This section seeks the biaxial strain in the (0001) plane at which TiSiC2 (P3m1) attains a density of 3.543 g/cm³, to within 0.007 g/cm³, using PBEsol as implemented in Quantum ESPRESSO 7.5. Calculations are available only at -1, 0, +1 and +2 %, so the answer can be given only in terms of these settings.

At 0 %, the initial run produces 3.595 g/cm³. The present value is too high. Given that stretching a crystal usually lowers its density, the appropriate step is towards +2 %, and the run at that setting returned 3.500 g/cm³.

A straight line through the last two runs reaches the target at about +1.1 %. The nearest available setting is +1 %, which gives 3.546 g/cm³. The result is thus within the tolerance, which concludes the search after three runs.

The complete sequence of runs set out above is given in the table below, from the first calculation to the last.

| strain (%) | density (g/cm³) |
|---|---|
| 0 | 3.595 |
| 2 | 3.500 |
| 1 | 3.546 |